**The density of PtSn2SeS5 (Cm) as a function of biaxial strain in the (100) plane**

For PtSn2SeS5 (Cm), the biaxial strain in the (100) plane is sought at which the density equals 5.509 g/cm³ to within 0.010 g/cm³. The calculations employ PBE+D3(BJ) and were run in VASP. The available settings are limited to 0, +1, +2 and +3 %, and calculations at intermediate values are not possible.

The initial run was made at +2 % and produced 5.595 g/cm³. It is established that stretching a crystal usually lowers its density. Given that the value so far is too high, the next setting to examine is +3 %, and its result is 5.505 g/cm³. This lies within the tolerance of the target, and the search is concluded after two runs. An interpolation between the runs indicates that a value of exactly 5.509 g/cm³ corresponds to roughly +2.96 %.